Target formation energy in crystals of space group C2/m

Which of 11 crystals of space group C2/m has a formation energy within 0.07 eV/atom of −2.16 eV/atom? Candidates are calculated one by one with r2SCAN in GPAW 26.7.0. Each candidate's mean atomic mass is known beforehand and is given in the table below.

```
candidate     mean atomic mass (u)
ZnCd2O3                         56
ZrTi2MoGe4                      72
Sn8Se5S3                        90
Hg2Pb3Te5                      166
ZrTi2MoC4                       41
LiPSe2                          49
Sn4Te2SeS                      105
Zn2Si2GeO8                      30
ZrTi2MoSi4                      49
Cd2Pb3Te2Se3                   134
HfTa3O8                         71
```

In earlier results for crystals of space group C2/m, the mean atomic mass and the formation energy mostly rise together: a higher mean atomic mass comes with a higher formation energy. This is used to select candidates.

For the first candidate, ZrTi2MoSi4, the formation energy comes out as −0.55 eV/atom. To bring the value down, Zn2Si2GeO8 is calculated next, with a lower mean atomic mass of 30 u. It yields −2.16 eV/atom. This crystal is the one that was looked for, and the search ends here.